**How the biaxial strain in the (0001) plane sets the strain normal to the plane of Si2GeC (R3m)**

We want to find the biaxial strain in the (0001) plane at which the strain normal to the plane of Si2GeC (R3m) reaches -0.701 %, within 0.070 %. To answer this, we run PET-OMat-S calculations in UPET. For this question, results are available only for -1, -0.5, +0.5 and +1 %.

We start with +0.5 % and obtain -0.403 %. The result is too high. Physics helps with the next choice here: a crystal that is stretched in a plane usually gets thinner across it. Following this, we move to +1 %, which gives -0.711 %. This value is close enough to the target, so the search is finished.